### The volume per atom of Ga4In2As5P (Pm) as a function of share of As replaced by Sb

We search for the share of As replaced by Sb that brings the volume per atom of Ga4In2As5P (Pm) to 25.2 Å³ within 0.2 Å³, using SevenNet-l3i5 in SevenNet 0.13.0. Runs are available at 0, 20, 60, 80 and 100 % and at no other setting.

We start at 60 % and obtain 28.1 Å³. Since the value exceeds the target and one run gives no direction, we add a run at 100 %. It returns 30.1 Å³. A straight line through the last two runs reaches the target at about 2 %. The nearest available setting, 0 %, gives 25.1 Å³. This is within the tolerance, so the search ends.